# A target minimum direct gap among crystals that contain sulfur

We look among 16 crystals that contain sulfur for one whose minimum direct gap is 5.2 eV, to within 0.1 eV. Each candidate is calculated separately with HSE06@PBE in GPAW 26.7.0. Structure relaxation was done separately, with rVV10.

Each candidate with its mean atomic mass, which we already have:

| candidate | structure | mean atomic mass (u) |
|---|---|---|
| WMoS4 | P-6m2 | 68 |
| W2SeS3 | P3m1 | 90 |
| Pb4Te2SeS | Pm | 149 |
| InGe2SbS5 | P3m1 | 60 |
| SnSO4 | Pnma | 36 |
| ZnSnS2 | P-6m2 | 62 |
| Ge2SeS | Amm2 | 64 |
| Sn4Se3S | Pm | 93 |
| ZrSeS | P3m1 | 67 |
| Ge4TeSeSO | Pm | 68 |
| Ge3Sn3Te3SeS2 | Cm | 92 |
| GeSnSb4S8 | C2/m | 67 |
| ZnPbS2 | P-6m2 | 84 |
| AgBP2S6 | C2 | 37 |
| ZrPt3Se4S4 | P2/m | 93 |
| Ge2SeS | Pmn2_1 | 64 |

Earlier results for crystals that contain sulfur show that those with a higher mean atomic mass mostly have a smaller minimum direct gap. That guides the choice here.

The first run, for Ge3Sn3Te3SeS2, gives 0.8 eV.

Below target. Next is SnSO4, with a lower mean atomic mass of 36 u. Result: 5.2 eV.

That settles it. This crystal is the one looked for.